Selecting a crystal from crystals that contain gold by its maximum zone-centre phonon frequency without LO shift

To find the crystal among 13 crystals that contain gold whose maximum zone-centre phonon frequency without LO shift is 229.20 cm⁻¹, within 8.00 cm⁻¹, the candidates were calculated one by one with VASP 6.6.1 at the PBEsol level.

The mean atomic mass of every candidate is already known and is listed in the table below.

| candidate | structure | mean atomic mass (u) |
|---|---|---|
| MgAuP | P4/nmm | 84 |
| InAuSb | P4/nmm | 145 |
| Al2Au2SeS3 | C2 | 78 |
| BeAu | CsCl type | 103 |
| GaCoAgAu | P4mm | 108 |
| Ag2AuPd | P-6m2 | 130 |
| CdAuSn2 | P-3m1 | 137 |
| Zn2Au | I4/mmm | 109 |
| AuBiS2 | R-3m | 118 |
| NbAu3Se4 | P-43m | 125 |
| TiAlAu2 | Heusler | 117 |
| KAuTe | P6_3/mmc | 121 |
| Ag2AuBi | P-6m2 | 155 |

Among crystals that contain gold, previous results suggest that when the mean atomic mass is higher, the maximum zone-centre phonon frequency without LO shift is mostly lower, so this relation was used to select candidates.

The search begins with Zn2Au, for which the calculation gives 177.24 cm⁻¹.

Since the result is too low, I chose a crystal with a lower mean atomic mass next, namely MgAuP (84 u), and it gives 338.36 cm⁻¹.

From a linear estimate based on the last two results, the target lies at a mean atomic mass of about 101 u. I therefore chose BeAu, the nearest remaining candidate with 103 u, which gives 282.58 cm⁻¹.

Since the result is too high, I chose a crystal with a higher mean atomic mass next, namely GaCoAgAu (108 u), and it gives 223.91 cm⁻¹.

This value is sufficiently close to the target, so this crystal is the one the search was aiming for.